Goal of this workflow: among 11 single layers that contain iodine, find one whose minimum direct gap is within 0.09 eV of 2.22 eV. The candidates are calculated one at a time in GPAW 26.7.0 at the PBE level.

Here is the mean nearest-neighbour distance for each candidate, as found in earlier calculations.

| candidate | mean nearest-neighbour distance (Å) |
|---|---|
| ZnGeI6 | 2.803 |
| BiSbI6 | 3.068 |
| Ge2IN | 2.202 |
| ZnCdI4 | 2.913 |
| Cd2PI | 2.630 |
| Bi2I3Br3 | 2.973 |
| InAgI2 | 2.958 |
| ZrHfI2N2 | 2.460 |
| Sb2I3Br2Cl | 2.853 |
| PbIBr | 3.147 |
| ZnSnI4 | 2.954 |

In earlier results for single layers that contain iodine, the minimum direct gap was mostly larger where the mean nearest-neighbour distance was larger. We use that to pick the next candidate. We start with BiSbI6, which gives 2.46 eV. Too high, so we pick a candidate with a smaller mean nearest-neighbour distance. Bi2I3Br3 has 2.973 Å and gives 2.75 eV. The result for Bi2I3Br3 moved away from the target, against the rule of thumb, so mean nearest-neighbour distance is clearly not the only thing that matters. We need to come down, so we try ZnGeI6, whose mean nearest-neighbour distance of 2.803 Å is smaller. The calculation gives 0.46 eV. Drawing a straight line through the two latest results, we expect the target near a mean nearest-neighbour distance of 2.934 Å. The closest remaining candidate is ZnSnI4 (2.954 Å), which gives 1.77 eV. A straight line through the last two results puts the target at a mean nearest-neighbour distance of about 3.006 Å. Of the candidates left, InAgI2 comes nearest with 2.958 Å, and it gives 2.21 eV. That matches 2.22 eV within the tolerance, so this crystal is the one, found after five runs.